Search over biaxial strain in the (001) plane for a set strain normal to the plane in LuYSi2O7 (C2)

PET-OMAD-S calculations in UPET are used to find the biaxial strain in the (001) plane that gives LuYSi2O7 (C2) a strain normal to the plane of -0.8 %. A result within 0.2 % counts as a match. Runs are available only at -1.6, -0.8, +0.8 and +1.6 %.

The first calculation is done at -0.8 %. It gives 0.9 %. The last result was too high. The choice of the next setting follows from the fact that a crystal that is stretched in a plane usually gets thinner across it. That setting is +0.8 %. It yields -0.9 %. The result meets the target within the tolerance. No further runs are needed. By interpolation, exactly -0.8 % corresponds to about +0.711 %.